The problem is to find the share of Ti replaced by Zr at which the Young's modulus of HfTiN2 (P2/m) reaches 337.17 GPa, within 1.00 GPa. Calculations with PET-OMat-S in UPET are used to answer it. Only the settings 0, 33.3, 66.7 and 100 % may be used for runs. Intermediate values are not accessible.

A first calculation at 33.3 % gives a value of 352.02 GPa. The value exceeds the target, but one run does not tell us which way to proceed. We therefore try 66.7 %, which gives 342.35 GPa. A linear estimate from the last two results places the target near 85 %. We therefore run at 100 %, the nearest setting available, and obtain 337.41 GPa. This agrees with the target within the tolerance, and the search concludes.